Among 8 crystals that contain scandium, we looked for one with a density of 3.19 g/cm³, allowing 0.08 g/cm³, and evaluated the candidates one by one with PBE in VASP.

The mean atomic mass, already known for every candidate, is listed below.

| candidate | structure | mean atomic mass (u) |
|---|---|---|
| BaSc4 | Pm-3m | 63 |
| ScAl3N4 | P1 | 23 |
| ScAlSbP3 | P4/mmm | 48 |
| Sc3C | P-6m2 | 37 |
| ScAl4 | P6/mmm | 31 |
| ScSiTe3 | P4mm | 91 |
| ScAsSe4 | P4/mmm | 73 |
| LuSc | CsCl type | 110 |

For crystals that contain scandium, earlier results show a higher density mostly where the mean atomic mass is higher, so this trend guides the search.

The first candidate is ScAsSe4, whose density comes out as 5.16 g/cm³.

The value is above the target, and the next candidate therefore has a lower mean atomic mass. For ScAl4, with 31 u, the result is 2.44 g/cm³.

A linear estimate from the last two results points to a mean atomic mass of about 43 u. Among those left, ScAlSbP3 (48 u) is closest, with a result of 3.82 g/cm³.

A straight line through the last two results puts the target at a mean atomic mass of about 40 u. Of the remaining candidates, Sc3C (37 u) comes nearest, and it gives 3.13 g/cm³.

With this the target of 3.19 g/cm³ is met within the tolerance, and this crystal is the answer.